The aim was to find the pressure that brings the volume per atom of Al2GaInSbAs3 (P2_1) to 24.40 Å³, within a tolerance of 0.10 Å³, on the basis of PBEsol calculations carried out in GPAW. Runs can be carried out only at 0, 1.5, 3, 4.5 and 6 GPa, with no intermediate settings.

Starting at 0 GPa, we obtain 25.53 Å³. It is known that pressure lowers the volume per atom. As the value reached so far is too high, the search moves to the side this points to, where 1.5 GPa gives 24.97 Å³. From a straight line through the last two points, the target should lie at roughly 3.0 GPa. The run at 3 GPa, the nearest setting available, yields 24.46 Å³. This value is within the tolerance, so the search ends after three runs.